This page follows a search among 13 crystals that contain magnesium for a band gap of 5.9 eV, within 0.1 eV. Each candidate gets its own PW91 calculation in SIESTA 5.4.2. All structures come from a prior relaxation with PBEsol. We start from the mean atomic mass, already known for all candidates:

| candidate | structure | mean atomic mass (u) |
|---|---|---|
| Mg2ZrSiO6 | Pmm2 | 26 |
| MgCd3SiSnO8 | R3m | 45 |
| Mg2Ni | P6_222 | 36 |
| MgZnO2 | C2/m | 30 |
| Mg4ZnO5 | I4/mmm | 24 |
| Mg4SiSnO8 | F-43m | 27 |
| Mg2Cu | P6_222 | 37 |
| Mg3CdSiSnO8 | R3m | 33 |
| MgZnCd2S4 | P3m1 | 55 |
| Mg2Cd2Te3Se | C2 | 92 |
| MgCdCuO3 | P3m1 | 41 |
| Mg3ZnO4 | Pm-3m | 25 |
| Mg2BeB2O6 | Pnn2 | 16 |

Earlier results for crystals that contain magnesium suggest a rule of thumb. If the mean atomic mass is higher, the band gap is mostly smaller, and this steers the search. Our first calculation, for Mg4SiSnO8, yields 3.2 eV. Too low, so we pick Mg2BeB2O6, with a lower mean atomic mass of 16 u, and get 5.9 eV. This is the crystal we look for, and no further candidates are needed.